Among 12 films that contain ruthenium, one with a density of states near the Fermi level within 0.03 states/eV per atom of 1.22 states/eV per atom is sought. Calculations with PBEsol in Quantum ESPRESSO are run for one candidate at a time.

Each candidate's mean nearest-neighbour distance comes from earlier calculations and is shown in the following table.

```
candidate      crystal structure                     film  mean nearest-neighbour distance (Å)
Rh5Ru(100)                  C2/m                   17.0 Å                                 2.63
PdRu2(0001)                    –  13 Å, Pd at the surface                                 2.62
Al2RuN3(010)                Pmmn                    8.3 Å                                 2.01
BaSrRuO4(100)               I4mm                    7.8 Å                                 2.14
CoCuRu(001)                    –  11 Å, Ru at the surface                                 2.45
FeCo2Ru(010)                   –   8 Å, Ru at the surface                                 2.40
Co2Rh2Ru(110)             I4/mmm                    3.7 Å                                 2.37
Nb2RuWN3(100)               Imm2                    4.2 Å                                 2.05
TiNbRu2(110)              P4/mmm                    6.5 Å                                 2.62
Al2RhRu(110)              P4/mmm                    6.3 Å                                 2.55
VRuO4(100)                  Cmmm                    9.8 Å                                 1.88
ZnRu2Ge(110)              P4/mmm                    8.4 Å                                 2.53
```

Guided by earlier results for films that contain ruthenium, the search assumes that a larger mean nearest-neighbour distance mostly means a higher density of states near the Fermi level.

1. The search begins with PdRu2(0001), which gives 1.04 states/eV per atom.
2. Since the value is below the target, a candidate with a larger mean nearest-neighbour distance is chosen: Rh5Ru(100), at 2.63 Å. Its result is 1.19 states/eV per atom.

This crystal is the one that was looked for, found after two runs.